**Finding the share of Pb replaced by Hg that gives SnPb3 (C2/m) a target density of states near the Fermi level**

Calculations with PBEsol in VASP are used to find out at which share of Pb replaced by Hg the density of states near the Fermi level of SnPb3 (C2/m) equals 0.40 states/eV per atom, to within 0.01 states/eV per atom. Only the settings 0, 33.3, 66.7 and 100 % can be computed.

The starting point is 0 %, and the result there is 0.52 states/eV per atom. With the first run at the edge of the available settings already too high, the search can only continue in one direction. It proceeds to 33.3 %, where the result is 0.48 states/eV per atom.

The last two results define a straight line that reaches the target at about 100 %. Since the closest setting available is 100 %, the next run uses it and gives 0.40 states/eV per atom. This result is within the tolerance, so the search ends here.